Strain along [111] under uniaxial stress and the minimum direct gap of MgSe (rock salt)

For MgSe (rock salt), which strain along [111] under uniaxial stress gives a minimum direct gap of 2.29 eV within 0.02 eV? Calculations with PBEsol in the unnamed plane-wave code decide. Restriction: the setting is limited to -4.5, -3, -1.5 and 0 %.

Run 1 (0 %): 2.50 eV. Since the first run already sat at an end of the range and came out too high, every remaining candidate lies on one side of it. Next: −1.5 %. Result: 2.43 eV. The last two runs, joined by a straight line, put the target near −4.5 %. Run at −4.5 %, the closest available: 2.25 eV. Target bracketed by −4.5 % and −1.5 %. Next: −3 %, giving 2.35 eV. No setting meets the target. The neighbouring settings −4.5 % and −3 % give results on either side of 2.29 eV, but neither lies within the tolerance. The closer is −4.5 %, with 2.25 eV. Linear interpolation between the two results reaches the target at about −3.9 %.